The biaxial strain in the (0001) plane is sought at which the volume per atom of Si2GeSn (R3m) comes to 23.1 Å³, to within 0.1 Å³. Runs use PBEsol with VASP 6.6.1. Calculations are available only at -3.6, -2.4, -1.2 and 0 %.

The search begins at 0 % with a result of 24.0 Å³.

So far the value is too high. It is known that stretching a crystal usually gives it more volume. Accordingly -1.2 % is tried next and yields 23.5 Å³.

A straight line through the last two runs reaches the target at about -2.2 %. The nearest available setting, -2.4 %, gives 23.1 Å³.

This satisfies the tolerance. No more settings are tried.